**Looking through sheets that contain phosphorus for a set value of band gap**

The question is which of 15 sheets that contain phosphorus has a band gap of 2.752 eV, to within 0.090 eV. The band gap is calculated for one candidate at a time with PBE in GPAW. Earlier calculations give the following values of mean nearest-neighbour distance for the candidates.

```
candidate,mean nearest-neighbour distance (Å)
HfVPTe2,2.605
ZrHfP2Br2,2.619
AlCuPBr,2.360
In2PBr,2.682
CrPSe4,2.287
Al2PBr,2.490
B4PN3,1.518
Si5GeP6,2.290
TaNbIn2P4Br4,2.545
SiGe5P6,2.347
B4P3N,1.650
Ga2PBr,2.488
BP,1.857
CrPS4,2.121
AlP,2.277
```

Among sheets that contain phosphorus, a larger mean nearest-neighbour distance has mostly gone with a smaller band gap in earlier results. The search uses this as a guide.

First up is AlP, which gives 2.287 eV. Since that is too low, CrPS4 is run next for its smaller mean nearest-neighbour distance (2.121 Å). It gives 0.797 eV. The result for CrPS4 moved away from the target, against the rule of thumb, so mean nearest-neighbour distance is not all that counts. The search goes on. As the result is below the target, the next candidate should have a smaller mean nearest-neighbour distance. B4PN3, at 1.518 Å, comes out at 2.810 eV. This is the crystal we were looking for, so the search stops here.